### Finding the right biaxial strain in the (11-20) plane for a chosen volume per atom in GePb (wurtzite)

At which biaxial strain in the (11-20) plane does the volume per atom of GePb (wurtzite) reach 32.0 Å³, give or take 0.1 Å³? Calculations with PET-OMAD-S in UPET can answer that. Only -0.75, 0, +0.75 and +1.5 % are available as settings for the runs.

We start at 0 % and get 31.7 Å³. Physics gives a clear hint here, since stretching a crystal usually gives it more volume. As the value so far is too low, the next step is +1.5 %, which yields 32.3 Å³. The last two runs, joined by a straight line, reach the target at roughly +0.75 %. So the next run is at +0.75 %, the nearest setting available, giving 32.0 Å³. That is within the tolerance, so the search ends here after three runs.

The following table gathers the runs from start to finish, in the order they were made.

| strain (%) | volume per atom (Å³) |
|---|---|
| 0 | 31.7 |
| 1.5 | 32.3 |
| 0.75 | 32.0 |